Pressure as a control parameter for the volume per atom of InSi (I-4m2)

At which pressure does the volume per atom of InSi (I-4m2) reach 20.320 Å³, within 0.030 Å³? This section answers the question with PBEsol calculations in VASP. Calculations are available only at 0, 0.5, 1, 1.5 and 2 GPa.

At 0 GPa, the starting point, the value is 20.628 Å³. So far the value is too high. It is known that pressure lowers the volume per atom. The next run accordingly used 0.5 GPa and obtained 20.478 Å³.

A linear estimate from the last two runs places the target near 1.03 GPa. The closest setting that can be used is 1 GPa, and it yields 20.337 Å³. With this result inside the tolerance, the search is complete.